At which pressure does the lattice parameter a of Ba2CdGeO5 (Pmm2) come to 4.080 Å, within 0.003 Å? This was answered with PBE calculations in VASP. Runs were possible only at 0, 3, 6 and 12 GPa.

A first calculation at 0 GPa returned 4.101 Å. The value so far was too high. Since pressure usually shortens the lattice parameters, the next run used 6 GPa, which gave 4.063 Å. A linear estimate from the last two runs put the target near 3.3 GPa. The run at 3 GPa, the closest setting available, gave 4.081 Å. As this lay within the tolerance, the search stopped here, having used three runs.